The aim here is a density of 5.65 g/cm³ for Si2GeSnO8 (Pm), to within 0.01 g/cm³, by adjusting the biaxial strain in the (001) plane. Each trial is a calculation with PBEsol in VASP. It helps to keep in mind that the calculations cover just -2, -1, 0, +1 and +2 %, and nothing beyond these settings.

We begin at -2 %, which gives 5.71 g/cm³.

With the current result too high, physics offers a clear hint: stretching a crystal usually lowers its density. Following that hint, the search moves to 0 %, which gives 5.60 g/cm³.

A linear estimate from the last two runs puts the target near -0.9 %. The nearest setting we can use is -1 %, and it yields 5.65 g/cm³.

The search ends at -1 %, where the result of 5.65 g/cm³ meets the target, after three runs.